### Finding the strain along [11-20] under uniaxial stress that gives ScAlN2 (R-3m) a chosen volume per atom

Using AM05 in VASP 6.6.1, we search for the strain along [11-20] under uniaxial stress at which the volume per atom of ScAlN2 (R-3m) comes to 9.870 Å³, allowing a deviation of 0.009 Å³. The setting must come from the list 0, +1, +2 and +3 %, as these are the only values at which a run is possible.

A first calculation at +1 % returns 9.807 Å³.

The value so far is too low. Since stretching a crystal usually gives it more volume, the next run moves to +2 %, which gives 9.866 Å³.

With this value inside the tolerance, the search stops. It takes two runs in all.